Which of 13 crystals of four elements reaches a formation energy of -2.08 eV/atom, within 0.10 eV/atom? We answer this with PBE in Quantum ESPRESSO, calculating one candidate at a time.

Earlier calculations give the mean nearest-neighbour distance of each candidate, listed below.

| candidate | structure | mean nearest-neighbour distance (Å) |
|---|---|---|
| Ba2LaNi3O7 | Pmmm | 2.1174 |
| YScAlN3 | I4mm | 2.0688 |
| MgZnPbS3 | Imm2 | 2.5818 |
| AlIn3Sb3As | Pmmm | 2.8698 |
| Sr2VBiO6 | I4/m | 2.0813 |
| Ba2HfTiO6 | Amm2 | 2.1409 |
| Na2Mn2AsP | P4mm | 2.6511 |
| Li3V2SbO6 | C2/m | 2.0528 |
| LuScAl2O6 | P-3m1 | 1.9317 |
| Sc3BePS4 | P-43m | 2.3014 |
| Ca2TiRuO6 | I4/m | 2.0570 |
| Zr2HfTaN4 | P4mm | 2.2384 |
| K2CoAgF6 | Fm-3m | 2.2132 |

For crystals of four elements, earlier results link a larger mean nearest-neighbour distance to a higher formation energy in most cases, and the choice of the next candidate follows this trend.

The first candidate is Sr2VBiO6, with a formation energy of -2.25 eV/atom.

To raise the value, the next candidate is Ba2HfTiO6, with a larger mean nearest-neighbour distance of 2.1409 Å. It gives -3.23 eV/atom.

With Ba2HfTiO6, the value moves away from the target, which shows that the mean nearest-neighbour distance is not the only factor at work. Since the value is too low, we move to a larger mean nearest-neighbour distance and calculate MgZnPbS3 (2.5818 Å), which yields -0.74 eV/atom.

The last two results, joined by a straight line, point to a mean nearest-neighbour distance of about 2.3445 Å. Of the candidates left, Sc3BePS4 lies closest with 2.3014 Å. It gives -1.41 eV/atom.

Too high, so we choose K2CoAgF6, whose mean nearest-neighbour distance is smaller at 2.2132 Å. Its result is -2.08 eV/atom.

This crystal meets the target, and the search ends.